# Choice of biaxial strain in the (0001) plane for a target mean nearest-neighbour distance in ReMoTe2S2 (P3m1)

We look for the biaxial strain in the (0001) plane at which ReMoTe2S2 (P3m1) has a mean nearest-neighbour distance of 2.4966 Å, within 0.0007 Å. The runs use PBE+D3(BJ) in GPAW. The calculations are restricted to the settings -2, -1, 0, +1 and +2 %.

The search begins at 0 %, where the value is 2.5028 Å.

With the value too high, the next setting is chosen on the side indicated by physics: stretching a crystal usually moves its atoms apart. This gives −2 %, with the result 2.4964 Å.

The result lies within the tolerance, and the search stops here, after two runs.